Using UPET 0.3.1 with PET-OMat-S, we search for the pressure at which the lattice parameter a of CuBiF4 (R-3m) comes to 3.995 Å within 0.004 Å. Runs are only possible at the following settings: 0, 2.5, 5, 7.5 and 10 GPa.

The first run, at 0 GPa, gives 4.078 Å. It is well established that pressure usually shortens the lattice parameters. With the current value too high, the sensible next choice is 5 GPa, and it yields 4.028 Å. A straight line through the last two runs reaches the target at about 8.3 GPa. The nearest available setting is 7.5 GPa, which gives 4.008 Å. From a linear estimate based on the last two runs, the target lies at about 9.1 GPa. Running at 10 GPa, the nearest available setting, yields 3.993 Å. This is close enough to the target of 3.995 Å, within the tolerance, and the search ends after four runs.